### Controlling the density of InN (zinc blende) through the strain along [110] under uniaxial stress

We searched for the strain along [110] under uniaxial stress that brought the density of InN (zinc blende) to 6.85 g/cm³, within 0.01 g/cm³, using PBEsol calculations performed with VASP. The grid of settings comprised -1.5, 0, +1.5 and +3 % only.

Starting at 0 %, we obtained 6.89 g/cm³.

Because stretching a crystal usually lowers its density, and the result up to that point was too high, +1.5 % was chosen next. It gave 6.86 g/cm³. The value was within the tolerance, and the search was complete after two runs.